The aim is to find the biaxial strain in the (0001) plane that brings the minimum direct gap of WSe2 (P6_3/mmc) to 1.281 eV with a tolerance of 0.020 eV. Calculations are carried out at the PBE+D3(BJ) level in GPAW. The settings considered here are limited to 0, +1.2, +2.4 and +3.6 %.

The search begins at +1.2 %, where the value is 1.422 eV. This exceeds the target, and a single run does not indicate the direction of change, so a second run is performed at 0 %, giving 1.568 eV.

A straight line through the last two runs reaches the target at approximately +2.4 %. The nearest available setting, +2.4 %, gives 1.292 eV. The target is reproduced within the tolerance, and the search terminates at this point.

All calculations are summarised in the following table, in chronological order.

<table>
<tr><th>strain (%)</th><th>minimum direct gap (eV)</th></tr>
<tr><td>1.2</td><td>1.422</td></tr>
<tr><td>0</td><td>1.568</td></tr>
<tr><td>2.4</td><td>1.292</td></tr>
</table>